Here we search for a work function of 4.566 eV, within 0.040 eV, among 14 films with (010) faces that contain germanium. Candidates are calculated one at a time with PBE in GPAW 26.7.0. For each candidate, the mean nearest-neighbour distance is known from earlier calculations, as shown in the table.

| candidate | crystal structure | film | mean nearest-neighbour distance (Å) |
|---|---|---|---|
| PtGe2(010) | Pnnm | 12.6 Å | 2.51 |
| ZrTiGe2(010) | Amm2 | 7.7 Å | 2.70 |
| CoNiGe2(010) | Pmc2_1 | 6.0 Å | 2.31 |
| NiGe(010) | Pmmn | 6.7 Å | 2.38 |
| WMoSi3Ge(010) | Amm2 | 4.6 Å | 2.55 |
| Ni2SiGe(010) | Pmn2_1 | 16.2 Å | 2.33 |
| NiRuGe2(010) | Pmn2_1 | 5.7 Å | 2.43 |
| ScGe(010) | Cmcm | 5.1 Å | 2.77 |
| TiTaSiGe(010) | Cm | 3.6 Å | 2.58 |
| PdRuGe2(010) | Pmn2_1 | 11.6 Å | 2.51 |
| WSiGe(010) | Fmm2 | 14.0 Å | 2.58 |
| SiGe2C3(010) | Cm | 4.8 Å | 1.71 |
| MoGeO4(010) | Cmmm | 6.7 Å | 1.89 |
| Pt2SiGe(010) | P2_1/m | 3.7 Å | 2.46 |

Among films with (010) faces that contain germanium, earlier results show the work function mostly falling as the mean nearest-neighbour distance rises: a larger mean nearest-neighbour distance usually means a smaller work function. This guides the search.

For NiRuGe2(010), our first candidate, the calculation gives 4.624 eV. That is too high, so the next candidate should have a larger mean nearest-neighbour distance: PtGe2(010), with 2.51 Å. It gives 4.548 eV. That meets the target of 4.566 eV within the tolerance, so this is the crystal we wanted.